This experiment searches 13 crystals of space group R32 for a mean nearest-neighbour distance of 2.199 Å, allowing 0.040 Å either way. Each candidate is calculated separately with PBEsol, using Quantum ESPRESSO. As a guide, the mean atomic mass of each candidate, already known, is listed in the following table.

```
candidate,mean atomic mass (u)
VMo2N3,47
SrZr3O6,46
Ta2CuHgO6,72
Nb3Al2Mo3,78
SrHf3O6,72
Zr3Nb3Hg2,119
SrTi3O6,33
YAl2InO6,35
Mg5Ag,38
Hf2TiN3,74
BeCd5,95
ZrNb5N6,53
MgGeO3,29
```

For crystals of space group R32, earlier results suggest that the mean atomic mass and the mean nearest-neighbour distance mostly rise together. Candidates with a higher mean atomic mass are therefore expected to have a larger mean nearest-neighbour distance.

The first run is for MgGeO3 and gives 1.931 Å.

Because the last result falls short of the target, VMo2N3 is taken next for its higher mean atomic mass of 47 u. Its result is 2.111 Å.

The straight line through the two latest results reaches the target at a mean atomic mass near 56 u, so ZrNb5N6, at 53 u the nearest remaining choice, is calculated next. It gives 2.183 Å.

This crystal is the one that was looked for, so the search ends here.